**Matching a wanted band gap within crystals that contain gallium**

I wanted to find, among 10 crystals that contain gallium, one with a band gap of 0.90 eV give or take 0.10 eV. Each candidate was calculated in turn with r2SCAN in the unnamed code. I collected the volume per atom of the candidates from earlier calculations in this table:

| candidate | volume per atom (Å³) |
|---|---|
| Ga3Se (Cu3Au type) | 20.9 |
| Ga3InN4 (Pmm2) | 12.3 |
| Ga4As3N (I-42m) | 19.3 |
| GaAl3N4 (P-43m) | 10.7 |
| Ga2O3 (P-3m1) | 10.6 |
| GaB3As4 (Pmm2) | 15.7 |
| Ga3Sb (I4/mmm) | 21.5 |
| La3GaN4 (Pm) | 19.0 |
| GaSb3 (Cu3Au type) | 25.9 |
| Ga3AlAs4 (P-43m) | 22.8 |

Among crystals that contain gallium, a larger volume per atom has mostly gone with a smaller band gap in earlier results. I relied on that when picking candidates.

First I calculated Ga3Se and got 0.00 eV. To bring the value up, La3GaN4 is chosen for its smaller volume per atom (19.0 Å³). Result: 0.86 eV. This is the one, and the search ends here.